Choice of thickness of a film with (11-20) faces for a target electron affinity of ZnInAsSe (R3m)

We search for the thickness of a film with (11-20) faces that brings the electron affinity of ZnInAsSe (R3m) to 3.671 eV, within 0.040 eV, using HISS calculations in the unnamed plane-wave code. The crystal structures were relaxed beforehand with HSE06. Runs can be made at 4.2, 8.3, 12.5 and 16.7 Å and at no other settings.

The run at 16.7 Å comes first and gives 3.956 eV.

With the value of the first run too high at the extreme setting, the search can proceed in one direction only. It continues with 8.3 Å, giving 3.692 eV. The result meets the target of 3.671 eV within tolerance, so the search stops here, after two runs.